# Setting the uniaxial stress of ZrMoCN (P3m1) by adjusting the strain along [0001] under uniaxial stress

I ask at which strain along [0001] under uniaxial stress the uniaxial stress of ZrMoCN (P3m1) reaches 4.0 GPa, within 0.7 GPa, and answer this with r2SCAN calculations in VASP 6.6.1. For this question I was limited to -3, -1.5, +1.5 and +3 %.

I begin at +3 %, where I find 7.4 GPa. At this point my result was too high. It is known that more stretching needs more tensile stress, so the next setting I chose was +1.5 %, and it yielded 3.6 GPa. The result agrees with 4.0 GPa within the tolerance, which concluded the search. In total I made two runs.